The task is set for Zn2Hg2Te2SeS (P3m1). At which strain along [0001] under uniaxial stress does its transverse strain come to -0.493 %, within 0.100 %? Calculations with Stillinger-Weber in LAMMPS 22 Jul 2025 are used to answer this. Calculations can be carried out at -3, -1.5, +1.5 and +3 %, and at no other settings.

At -1.5 %, a first value of 0.491 % is obtained. +3 % is chosen next. The reason is that the current value is too high and a crystal that is stretched in one direction usually shrinks across it. The run at +3 % gives -0.914 %. A straight line through the last two runs reaches the target at about +1.7 %. The nearest available setting is +1.5 %. It gives -0.470 %. The result is close enough to -0.493 %, and the search is complete.